**Tuning the density of H4C8N (P-1) through the pressure**

Our task concerns H4C8N (P-1). We look for the pressure at which its density is 1.53 g/cm³, within 0.01 g/cm³. The calculations use r2SCAN+D4 and run in the unnamed plane-wave code. Only the following settings can be chosen for a run: 0, 1, 2 and 3 GPa.

First we try 0 GPa. We obtain 1.43 g/cm³.

The current value is too low. Here the physics helps, since pressure raises the density. The next setting is therefore 1 GPa. It gives 1.53 g/cm³.

That is what we wanted. The target of 1.53 g/cm³ is reached within the tolerance, and the search ends after two runs.